For 9 crystals that contain potassium, the band gap is computed one by one with mBJ using VASP, until a value of 3.3 eV within 0.1 eV is found. Structural relaxation was carried out in advance with PBEsol. Known values of the mean atomic mass are given for all candidates in the following table.

| candidate | mean atomic mass (u) |
|---|---|
| RbK3Hg2O4 (Amm2) | 67 |
| KSn2BiO6 (P4/mmm) | 58 |
| KYHf2O6 (Amm2) | 58 |
| KLiTaNbO6 (R3) | 42 |
| K2GeF6 (P-3m1) | 29 |
| KHf2BiO6 (P4/mmm) | 70 |
| KMgH3 (cubic perovskite) | 13 |
| KLaHf2O6 (Fm-3m) | 63 |
| KLiTe (P4/nmm) | 58 |

For crystals that contain potassium, a smaller band gap has mostly been found together with a higher mean atomic mass in earlier results, and candidates are chosen on this basis. A first calculation is made for KMgH3, giving 4.9 eV. As the value lies above the target, K2GeF6 is selected, having a higher mean atomic mass of 29 u. It gives 9.3 eV. Contrary to the rule of thumb, the result for K2GeF6 moved away from the target. The mean atomic mass is therefore not a sufficient guide, and the search is continued. Since the result is too high, a higher mean atomic mass is required. The candidate RbK3Hg2O4 (67 u) gives 3.6 eV. By a straight line through the last two points, the target lies near a mean atomic mass of 69 u. KHf2BiO6, with 70 u, comes closest and gives 3.3 eV. This crystal is accordingly taken as the one that was looked for, and no further crystals are examined.